We looked for the biaxial strain in the (001) plane that brings the volume per atom of Si3Ge (Pm) to 20.823 Å³ (tolerance 0.090 Å³), calculating with MACE-MPA-0 in MACE. The settings open to us are limited to -4.5, -3, -1.5 and 0 %.

Starting at 0 %, we obtain 21.066 Å³.

So far the result is too high, and stretching a crystal usually gives it more volume. That points to -3 %, which gives 20.156 Å³.

A straight line through the last two runs reaches the target at about -0.8 %. The nearest available setting is -1.5 %, which gives 20.600 Å³.

No available setting hits 20.823 Å³ closely enough. It sits between the values for the neighbouring settings -1.5 % and 0 %, with -1.5 % the closer at 20.600 Å³. A linear estimate between the two reaches the target at about -0.8 %.